The aim is to find, among 12 films with (11-20) faces, one with a surface energy of 0.593 J/m² within 0.100 J/m². Candidates are calculated one by one using r2SCAN in VASP. Values of mean nearest-neighbour distance from earlier calculations are available for all candidates:

```
candidate,crystal structure,film,mean nearest-neighbour distance (Å)
Sn2Pb3Se4S(11-20),R3m,6.4 Å,2.690
ScTaN2(11-20),P6_3/mmc,6.1 Å,2.071
NaSbO3(11-20),R-3,8.0 Å,2.012
AlInAsP(11-20),P3m1,8.2 Å,2.409
Cd4Te2SeS(11-20),R3m,4.4 Å,2.613
TiNbC2(11-20),R-3m,9.3 Å,2.118
CaZn2P2(11-20),P-3m1,8.0 Å,2.473
Al3BiSbAs(11-20),P3m1,6.4 Å,2.572
ZnHgS2(11-20),R3m,7.9 Å,2.341
AlInO3(11-20),R3c,10.3 Å,1.908
MgHgTe2(11-20),R3m,9.2 Å,2.762
AlP(11-20),wurtzite,9.7 Å,2.330
```

The choice of candidate is guided by earlier results for films with (11-20) faces: in these, the mean nearest-neighbour distance and surface energy mostly move in opposite directions, so a larger mean nearest-neighbour distance points to a lower surface energy.

The search starts with TiNbC2(11-20). Its surface energy comes out at 3.579 J/m².

Since the value is too high, Sn2Pb3Se4S(11-20) is tried next because of its larger mean nearest-neighbour distance of 2.690 Å. Its result is 0.407 J/m².

From the last two results, a linear estimate places the target at about 2.656 Å in mean nearest-neighbour distance. Among those left, Cd4Te2SeS(11-20) is nearest, with 2.613 Å, and returns 0.240 J/m².

The rule of thumb fails for Cd4Te2SeS(11-20), whose result lies further from the target. The mean nearest-neighbour distance alone does not decide the outcome, and the search carries on. Since the value is too low, CaZn2P2(11-20) is tried next because of its smaller mean nearest-neighbour distance of 2.473 Å. Its result is 0.865 J/m².

A straight line through the last two results puts the target at a mean nearest-neighbour distance of about 2.534 Å. Of the remaining candidates, Al3BiSbAs(11-20) comes closest (2.572 Å), and it gives 0.605 J/m².

The value is close enough to 0.593 J/m², so this is the crystal required.